# Search over biaxial strain in the (11-20) plane for a chosen minimum direct gap of HfZn2SnO6 (R3)

This section searches for the biaxial strain in the (11-20) plane at which HfZn2SnO6 (R3) has a minimum direct gap of 2.63 eV, within 0.01 eV. The runs use PBEsol in VASP. No values are stored for settings other than -2.4, -1.2, 0, +1.2 and +2.4 %.

Starting at -2.4 % gives a value of 2.69 eV. A first run at the edge of the range gave a value that was too high. Because settings remain on one side only, -1.2 % is tried next. It gives 2.67 eV. Following a straight line through the last two points, the target should be reached near +1.2 %. At +1.2 %, the closest available setting, the result is 2.52 eV. The last two runs, joined by a straight line, point to about -0.6 %. The nearest setting available is 0 %, and it gives 2.64 eV. This is within the tolerance, so the search ends here.

In the order in which they were made, the runs described above are as follows.

```
strain (%)  minimum direct gap (eV)
-2.4                           2.69
-1.2                           2.67
1.2                            2.52
0                              2.64
```